A crystal with a set density, sought among crystals of space group R3m that contain tin

The 9 candidates are crystals of space group R3m that contain tin, and the aim is a density of 10.6 g/cm³ within 0.1 g/cm³. Calculations use LDA in SIESTA, one candidate per run.

The candidates, with their known mean atomic mass:

```
candidate    mean atomic mass (u)
MgSnN2                      42.76
Hf2Si3Sn2C3                 71.47
Si4Ge5Sn                    59.42
GeSnSb2                    108.72
SiSn                        73.40
Si3Ge2SnC2                  46.53
Si3Ge3Sn2                   67.45
Zr2AuIrSn2                 134.84
CdSnTeSe                   109.42
```

The choice was guided by earlier results for crystals of space group R3m that contain tin: where the mean atomic mass is higher, the density is mostly higher as well.

SiSn is calculated first. Its density comes out as 4.6 g/cm³.

Below target, so the next candidate has a higher mean atomic mass: Zr2AuIrSn2 at 134.84 u, giving 10.6 g/cm³.

This crystal meets the target. The search was completed in two runs.